**Locating a prescribed minimum direct gap within crystals that contain carbon**

Which of 12 crystals that contain carbon has a minimum direct gap of 3.4 eV, within 0.2 eV? The minimum direct gap is calculated for one candidate at a time with r2SCAN+D3(BJ) in the unnamed code. The table below lists the formation energy of each candidate, as known from earlier calculations.

| candidate | formation energy (eV/atom) |
|---|---|
| TeH6C8 (P2_1) | 0.03 |
| C5F4 (P2_1/c) | -0.85 |
| H2C7O6 (P-1) | -0.22 |
| Te2C (Pbcn) | 1.13 |
| CO2 (Pbcn) | -1.39 |
| CuCSN (P6_3mc) | 0.10 |
| H2C4NO (P2_1/c) | -0.16 |
| H2C9S2Br2N2 (P-1) | 0.07 |
| LiH3CO3 (Pna2_1) | -1.31 |
| NbBiC2 (P6_3mc) | 0.68 |
| H3CF (P2_1/c) | -0.63 |
| PbH22C16Br6N2F2 (P-1) | -0.36 |

Among crystals that contain carbon, a higher formation energy has in earlier results mostly gone together with a smaller minimum direct gap. The search draws on this tendency. We begin with CO2, which gives 7.3 eV. This is too high, so a crystal with a higher formation energy comes next. It is H2C4NO, with a formation energy of -0.16 eV/atom, and it gives 3.3 eV. This meets the target of 3.4 eV within the tolerance. The crystal sought has been found after two runs.